### Crystals of space group Pmm2: search for a given effective electron mass

The question was which of 10 crystals of space group Pmm2 has an effective electron mass of 0.360 mₑ, within 0.010 mₑ. We calculated the effective electron mass for one candidate at a time with PBE in SIESTA 5.4.2.

Each candidate's band gap had been calculated earlier. These values are given below.

```
candidate   band gap (eV)
Ba2ZrTiO6            2.29
Ga3AlAs4             0.56
BaZrSnPbO6           2.55
BaCaPI               0.59
KLaHf2O6             3.48
ZrSnPb2O6            2.01
RbYSeO               0.80
Rb2TaNbO6            2.22
CaZr2PbO6            3.25
LaNbPb2O6            1.96
```

We used a trend from earlier results for crystals of space group Pmm2: those with a larger band gap mostly have a larger effective electron mass.

First calculated was BaZrSnPbO6, with an effective electron mass of 0.418 mₑ. This was too high, so a crystal with a smaller band gap came next: Ba2ZrTiO6, whose band gap is 2.29 eV. It gave 0.701 mₑ. For Ba2ZrTiO6, the value moved away from the target, which showed that the band gap was not the only factor. We carried on with the search. Since the result was too high, we chose BaCaPI, with a smaller band gap (0.59 eV). Its result was 0.355 mₑ. So this was the crystal in question, found after three runs.